# Selecting one of the films that contain gallium by its ionisation energy

Among 16 films that contain gallium, we seek one whose ionisation energy is 4.97 eV, to within 0.04 eV. Each candidate is calculated in turn with PBEsol, using GPAW.

The mean nearest-neighbour distance of each candidate is known from earlier calculations and is listed in the following table.

| candidate | crystal structure | film | mean nearest-neighbour distance (Å) |
|---|---|---|---|
| AlGa2InS6(010) | Cm | 3.7 Å | 2.2555 |
| Ga5SbAs4(100) | Imm2 | 6.1 Å | 2.4768 |
| GaAs(110) | zinc blende | 16.3 Å | 2.4533 |
| GaIn2As3(100) | Imm2 | 4.2 Å | 2.4822 |
| AlGaInAs3(11-20) | P3m1 | 8.2 Å | 2.4760 |
| GaInSb2(11-20) | P3m1 | 11.1 Å | 2.6808 |
| AlGa2As3(010) | Cm | 18.1 Å | 2.4530 |
| AlGa2As2P(11-20) | P3m1 | 4.0 Å | 2.3631 |
| Ga2In2SbAs3(010) | Cm | 6.3 Å | 2.5347 |
| Ga4InSb2As3(010) | Cm | 4.2 Å | 2.4800 |
| Cs2Ga2Br3Cl3(110) | Fmm2 | 11.3 Å | 2.6419 |
| AlGa2SbAs2(100) | Pmn2_1 | 6.2 Å | 2.4875 |
| GaInS3(110) | C2/m | 11.0 Å | 2.3149 |
| GaSb(11-20) | wurtzite | 10.8 Å | 2.6280 |
| GaAgTe2(110) | I-42d | 6.7 Å | 2.6078 |
| AlGa2Sb3(100) | Imm2 | 8.7 Å | 2.6429 |

Earlier results for films that contain gallium show that those with a larger mean nearest-neighbour distance mostly have a lower ionisation energy. This guides the choice of the next candidate.

1. Starting with AlGa2As3(010), we obtain 5.05 eV.
2. This is too high, so a crystal with a larger mean nearest-neighbour distance is taken next: Ga4InSb2As3(010), with a mean nearest-neighbour distance of 2.4800 Å. It gives 5.05 eV.
3. As the result is too high, we proceed to AlGa2SbAs2(100), whose mean nearest-neighbour distance of 2.4875 Å is larger. The calculation gives 4.99 eV.

This meets the requirement, and the search is complete after three runs.